At which strain along [0001] under uniaxial stress does the uniaxial stress of GaInCu2O4 (P-3m1) reach -5.0 GPa, to within 0.6 GPa? Calculations with PBEsol in VASP answer the question. The available runs cover -2, -1, +1 and +2 % and nothing in between.

We start at +2 % and obtain 6.5 GPa. The value so far is too high. Since more stretching needs more tensile stress, the next setting to try is -1 %, which gives -3.2 GPa. Treating the change between the last two runs as linear, we expect the target near -1.6 %. The run at -2 %, the nearest available, gives -6.4 GPa. No setting reaches the target of -5.0 GPa. It lies between the results for the neighbouring settings -2 % and -1 %, but neither is within the tolerance. The closer of the two is -2 %, with -6.4 GPa, and a straight line between the two results meets the target at about -1.6 %.